Suppose we want a crystal with a density of 9.679 g/cm³, give or take 0.200 g/cm³, among 15 crystals of space group P-6m2 that contain germanium. We calculate the density of the candidates one by one with PET-OMat-S, using UPET. The mean atomic mass is already known for every candidate and is listed in the table below.

```
candidate	mean atomic mass (u)
Hf4AlGeC2	104.70
TaNi6Si3Ge3	64.25
GeSn	95.67
SiGe3	61.49
Ni3Ge2	64.27
Ir4SiGe	144.93
Ag2GePbO4	69.95
Ni4HgGe	84.67
MnFeNi2Ge2	62.24
Ge3C	57.48
ZrVCo6Ge5	66.07
LaAlGe	79.51
Zn3Ge3B2C2	45.97
Fe3GePb2	109.09
ZrCo6PtGe5	77.16
```

Among crystals of space group P-6m2 that contain germanium, earlier results show that the density is mostly higher when the mean atomic mass is higher. This guided which candidate we tried.

We begin the search with TaNi6Si3Ge3 and obtain a density of 8.382 g/cm³. That is too low. The next candidate should have a higher mean atomic mass, so we choose ZrCo6PtGe5, with 77.16 u, and obtain 9.539 g/cm³. With 9.539 g/cm³, ZrCo6PtGe5 is a crystal that meets the target. That took two runs.